Searching among crystals of space group R-3m that contain molybdenum for a given product of resistivity and mean free path

The question is which of 8 crystals of space group R-3m that contain molybdenum reaches a product of resistivity and mean free path of 4.684 ×10⁻¹⁶ Ω m², within 0.090 ×10⁻¹⁶ Ω m². We answer it by calculating one candidate after the other with PBEsol in VASP 6.6.1.

The volume per atom of each candidate is known from earlier calculations and is listed below.

| candidate | volume per atom (Å³) |
|---|---|
| TaMo3 | 15.85 |
| ZrMoSi2 | 16.98 |
| NbMo3 | 15.80 |
| W3Mo | 15.64 |
| RuMo | 14.36 |
| Ti3Mo2 | 15.71 |
| MoB2 | 9.02 |
| WMo3 | 15.45 |

We let earlier results for crystals of space group R-3m that contain molybdenum guide the choice. In those, a larger volume per atom mostly came with a larger product of resistivity and mean free path.

1. We begin with TaMo3, for which the calculation gives 8.566 ×10⁻¹⁶ Ω m².
2. Since we are above the target, we choose a crystal with a smaller volume per atom. RuMo, at 14.36 Å³, gives 4.672 ×10⁻¹⁶ Ω m².

This crystal meets the requirement, which completes the search.